Here the task is to find, among 9 crystals of two elements, a crystal whose density of states near the Fermi level is 0.307 states/eV per atom, with a tolerance of 0.040 states/eV per atom. Each candidate is calculated separately with PBE, running PySCF. For the structures I relied on a prior relaxation with r2SCAN, a separate method from the one behind these numbers. I already know the mean atomic mass of all candidates. Here it is:

```
candidate           mean atomic mass (u)
PdSb (P6_3/mmc)                      114
TiSb (P6_3/mmc)                       85
SiSn (NiAs type)                      73
TiSb (NiAs type)                      85
BP (WC type)                          21
TiSb (rock salt)                      85
Ta3Ge5 (P4/mmm)                      113
HfW (CsCl type)                      181
TiSb (zinc blende)                    85
```

For crystals of two elements, I know from earlier results that the density of states near the Fermi level mostly rises with the mean atomic mass. Where I need a higher density of states near the Fermi level, I pick a candidate whose mean atomic mass is higher.

I start with TiSb (rock salt), whose density of states near the Fermi level comes out at 1.054 states/eV per atom. The result is too high. The next candidate should have a lower mean atomic mass, so I take BP, with 21 u, and obtain 0.300 states/eV per atom. The result lies within the tolerance of the target, which makes this the crystal I wanted.